Tuning the lattice parameter c of ScTaPb2O6 (P4/mmm) by pressure

To find the pressure at which ScTaPb2O6 (P4/mmm) had a lattice parameter c of 7.934 Å, within 0.010 Å, a series of PET-MAD-S 1.6 calculations was run in UPET. The calculations were restricted to the settings 0, 4, 8 and 16 GPa, and no other values were accessible.

The search began at 0 GPa, which gave 8.175 Å. The value so far was too high. Since pressure usually shortens the lattice parameters, the next run used 4 GPa, which gave 8.106 Å. Drawing a straight line through the last two results placed the target near 14.0 GPa. The closest setting available was 16 GPa, and it gave 7.939 Å. This was within the tolerance, and the search ended there.